We look for a crystal with a Fermi velocity of 4.057 ×10⁵ m/s, within 0.200 ×10⁵ m/s, among 11 crystals of space group Immm, calculating one candidate after another with PBEsol in Quantum ESPRESSO. Here are the candidates alongside their volume per atom, as found in earlier calculations.

| candidate | volume per atom (Å³) |
|---|---|
| TiVSi2 | 13.4 |
| TaNbSi2 | 15.4 |
| WMo3 | 15.4 |
| Ni2Pt | 12.1 |
| Co2Pd | 12.0 |
| Ni2Au | 12.6 |
| Fe2Pd | 12.7 |
| PtRh2 | 14.0 |
| Ni2Pd | 11.9 |
| ZrTaSi2 | 16.4 |
| Mn2FeCo | 10.8 |

Among crystals of space group Immm, a larger volume per atom has usually gone hand in hand with a higher Fermi velocity. That pattern steers the search. For ZrTaSi2, the first crystal calculated, the Fermi velocity is 6.204 ×10⁵ m/s. That is too high, so the next candidate should have a smaller volume per atom: PtRh2, with 14.0 Å³. It gives 4.069 ×10⁵ m/s. With that result, the search has found its crystal, after two runs.